## Which of the elemental crystals reaches the wanted Fermi velocity?

The goal is a Fermi velocity of 3.76 ×10⁵ m/s, within 0.20 ×10⁵ m/s, among 8 elemental crystals. We calculate candidates one by one with revPBE+D3(BJ) in CP2K. We start from the volume per atom of each candidate, which earlier calculations provide. These values appear in the table below.

| candidate | structure | volume per atom (Å³) |
|---|---|---|
| In | hcp | 26.1 |
| Ag | fcc | 16.6 |
| Au | fcc | 16.9 |
| Sn | fcc | 26.5 |
| Ag | hcp | 16.7 |
| Al | fcc | 15.1 |
| La | hcp | 36.5 |
| Tl | hcp | 29.6 |

We choose candidates using a trend from earlier results for elemental crystals: where the volume per atom is larger, the Fermi velocity is mostly lower. We start with In, which gives 13.27 ×10⁵ m/s. The result is too high. Next comes La, whose volume per atom is larger at 36.5 Å³, and it yields 3.87 ×10⁵ m/s. So this crystal is the one we look for, found after two runs.